Target elastic constant C12 among crystals of space group P-6m2

Which of 15 crystals of space group P-6m2 has an elastic constant C12 of 58 GPa, within 10 GPa? I calculate the elastic constant C12 with SevenNet-0 in SevenNet, one candidate at a time.

For each candidate, the volume per atom is available from earlier calculations:

```
candidate  volume per atom (Å³)
YFeNiPt3                  17.02
Sc4CdPb                   23.63
InCu2Sb                   19.33
LaGaIn                    26.92
TaNbCo4                   12.76
TaVCN                     11.60
Sc2AlBiO6                 13.22
CoCu7                     12.81
Ta3Pd8Si                  15.70
Co4GeSn                   12.75
Ta3V2N5                   10.20
WMo3N4                    10.25
NaCuHg                    21.36
HfTiN2                    10.71
Ta3W2N5                   10.67
```

Earlier results for crystals of space group P-6m2 show that those with a larger volume per atom mostly have a lower elastic constant C12. I used this to choose among the candidates.

I start with Sc2AlBiO6, whose elastic constant C12 comes out at 217 GPa. Since the value is above the target, I choose Sc4CdPb, whose volume per atom is larger at 23.63 Å³. Its result is 69 GPa. The result is too high. I move to a larger volume per atom and try LaGaIn (26.92 Å³), which gives 63 GPa. So this crystal is the one I was looking for, found after three runs.